# A target density among crystals that contain nickel

There are 10 crystals that contain nickel to choose from, and the target is a density of 8.8 g/cm³, within 0.2 g/cm³. Each candidate gets its own PBEsol calculation in VASP. Each candidate comes with a known mean atomic mass, shown in the following table.

| candidate | mean atomic mass (u) |
|---|---|
| YNiIr (Imma) | 113 |
| Ti2TaNi3Ge3 (Amm2) | 75 |
| SrTaNiAs2 (I-4m2) | 95 |
| FeNiP2Br2 (Pm) | 56 |
| Al2Co3Ni2Cu3 (Pm) | 54 |
| CoNi2PdSi2Ge2 (Pmm2) | 61 |
| In2Ni3Pd (I4mm) | 85 |
| Al2Co2NiPt (P-4m2) | 71 |
| FeNiW4B4 (C2/m) | 89 |
| FeCo4Ni3 (P-4m2) | 58 |

Guided by earlier results for crystals that contain nickel, the search relies on the finding that those with a higher mean atomic mass mostly show a higher density.

Starting with In2Ni3Pd, the calculation gives 9.5 g/cm³. Above the target, then. Next in line is Ti2TaNi3Ge3, chosen for its lower mean atomic mass of 75 u, and it gives 9.1 g/cm³. A straight line through the last two results puts the target at a mean atomic mass of about 68 u. Of the candidates left, Al2Co2NiPt comes nearest (71 u), and it gives 7.8 g/cm³. After three runs, the search ends without a match. Judging by the results so far and the rule that steered the search, the crystal being sought should have a mean atomic mass between 71 u and 75 u, yet none of the untried candidates falls in that range. The nearest result came from Ti2TaNi3Ge3, at 9.1 g/cm³.